Target: a longitudinal speed of sound of 5.30 km/s, within 0.06 km/s, among 17 crystals that contain platinum. Candidates are calculated sequentially with MACE-MPA-0 in MACE. Earlier calculations give the following values of volume per atom for the candidates.

| candidate | volume per atom (Å³) |
|---|---|
| Al5Ni2CuPtIr (Cm) | 14.407 |
| CoPtSi2 (Pmn2_1) | 13.511 |
| CoNiPt2 (Pmmm) | 13.514 |
| MnCo5NiPt (Immm) | 11.874 |
| NiAgPt2 (R-3m) | 15.000 |
| MnNi9PdPt (P4mm) | 11.934 |
| Ta3Pt (Pm-3n) | 17.083 |
| PdPtGe2 (Pmn2_1) | 16.632 |
| CoNiPt2 (Pmm2) | 13.600 |
| Ga2Pd5Pt (I4/mmm) | 15.322 |
| MnCo3Pd2Pt2 (Pmmm) | 13.720 |
| FeNi3Pt4 (P-4m2) | 13.656 |
| TiAlPt2 (P4/mmm) | 14.896 |
| NiPtSiGe (Pmc2_1) | 14.438 |
| PdPt3Te7Se (P1) | 24.483 |
| ZrPtGe2 (P4/nmm) | 17.653 |
| ScNi4Pt (Cmmm) | 13.852 |

Earlier results for crystals that contain platinum show that those with a larger volume per atom mostly have a lower longitudinal speed of sound, and this guides the choice of the next candidate. The first candidate is PdPt3Te7Se, with a calculated longitudinal speed of sound of 3.33 km/s. As the value falls short of the target, a crystal with a smaller volume per atom is chosen next. This is TiAlPt2, at 14.896 Å³, and the result is 4.84 km/s. A linear estimate from the last two results suggests a volume per atom of roughly 11.975 Å³. The nearest remaining candidate is MnNi9PdPt, at 11.934 Å³, which yields 5.55 km/s. Linear estimate for the volume per atom at the target: about 12.977 Å³. Nearest remaining candidate: CoPtSi2, at 13.511 Å³, giving 5.67 km/s. This goes against expectation: CoPtSi2 brings the value further from the target, so factors other than the volume per atom play a part. The search proceeds. As the value exceeds the target, a crystal with a larger volume per atom is chosen next. This is NiPtSiGe, at 14.438 Å³, and the result is 4.80 km/s. From the last two results, a linear estimate places the target at about 13.905 Å³ in volume per atom. Among those left, ScNi4Pt is nearest, with 13.852 Å³, and returns 5.28 km/s. As this falls within the tolerance, the search ends with this crystal after six runs.